Calculations with MACE-MPA-0, run in MACE, are used to locate the pressure at which the density of GaInO3 (C2/m) comes to 6.729 g/cm³, with a tolerance of 0.030 g/cm³. Calculations are available at 0, 4, 8 and 16 GPa and at no other settings.

The first run, at 0 GPa, gives 6.442 g/cm³. With the current result too low, the next step follows from the fact that pressure raises the density. That step is 8 GPa, and its value is 6.807 g/cm³. At 4 GPa, between 0 GPa and 8 GPa, whose results enclose the target, the calculation gives 6.633 g/cm³. Both 4 GPa and 8 GPa, adjacent in the list of settings, give results on opposite sides of the target of 6.729 g/cm³, and neither is close enough. The nearer is 8 GPa, with 6.807 g/cm³. Interpolating linearly between them gives about 6.2 GPa.